## Finding the pressure at which AlGa2In3N6 (Cm) has a desired lattice parameter c

Using SevenNet with SevenNet-l3i5, we searched for the pressure that brought the lattice parameter c of AlGa2In3N6 (Cm) to 8.020 Å, within a tolerance of 0.009 Å. Only the settings 0, 4, 8 and 12 GPa were available for the calculations.

The first run, at 0 GPa, gave 8.086 Å. The result was too high, so the next setting was taken on the side indicated by the relation that pressure usually shortens the lattice parameters. 4 GPa was then calculated, giving 8.021 Å. With this value within the tolerance, the search ended.